Which of 11 crystals of space group Imma that contain oxygen has a Young's modulus of 119 GPa, within 7 GPa? We calculate the Young's modulus one candidate at a time with PBEsol in VASP 6.6.1. Here is the volume per atom of each candidate, as found in earlier calculations.

```
candidate  volume per atom (Å³)
Sr3SiO                     25.0
YAlO3                      10.1
MgAl2O4                     9.3
LaGaO3                     11.7
MgAlGaO4                   10.0
CdAl2O4                    10.6
SrPbO3                     14.8
SnSO                       18.5
MgGaInO4                   11.6
MgScGaO4                   11.2
Y2HfTiO7                   12.1
```

In earlier results for crystals of space group Imma that contain oxygen, volume per atom and Young's modulus mostly move in opposite directions: a larger volume per atom tends to mean a lower Young's modulus.

Our first calculation is for MgAlGaO4, and it gives a Young's modulus of 229 GPa. With the result above the target, the next choice is SnSO, which has a larger volume per atom of 18.5 Å³. Its result is 94 GPa. Too low. We move to SrPbO3, whose volume per atom is smaller at 14.8 Å³, and get 120 GPa. That meets the target of 119 GPa, and this crystal is the one we were after.